The electron affinity of films that contain oxygen and the search for a match

This search runs through 9 films that contain oxygen, one calculation at a time, until one has an electron affinity of 2.9 eV, within 0.2 eV. All calculations use PBEsol in Quantum ESPRESSO. The atomic positions and cell shapes come from an earlier relaxation with PBE, a different method from the one used for the values themselves.

Earlier calculations already provide the band gap of each candidate, as listed below.

\begin{tabular}{lrrr}
\hline
candidate & crystal structure & film & band gap (eV) \\
\hline
AlNO4(100) & I-4 & 9.2 Å & 2.7 \\
Sr2SO(11-20) & R-3m & 5.9 Å & 1.5 \\
TiO2(100) & rutile & 13.9 Å & 2.2 \\
MgZnO2(110) & P4/mmm & 10.7 Å & 1.2 \\
TiSiO4(010) & Cmmm & 9.5 Å & 0.6 \\
TiGeO4(100) & Cmmm & 16.2 Å & 1.2 \\
YTaO4(100) & I-4m2 & 6.0 Å & 1.7 \\
ZrO2(001) & I4\_1/amd & 10.8 Å & 3.1 \\
SiO2(100) & – & 8 Å, O at the surface & 5.4 \\
\hline
\end{tabular}

The choice of candidates is guided by what earlier results show for films that contain oxygen: a larger band gap usually comes with a smaller electron affinity.

The calculation for YTaO4(100), the first candidate, gives 3.9 eV.

The last result lies above the target, which calls for a larger band gap. The candidate TiO2(100), at 2.2 eV, yields 5.4 eV.

Contrary to what the band gap suggested, TiO2(100) takes the result further from the target. The rule of thumb has its limits, and we carry on. To bring the value down toward the target, we take SiO2(100), with a larger band gap of 5.4 eV. Its result is 2.6 eV.

The result is below the target. Turning to a crystal with a smaller band gap, we pick ZrO2(001) (3.1 eV) and get 2.9 eV.

With this, the target of 2.9 eV is met within the tolerance, and the search among the crystals is over.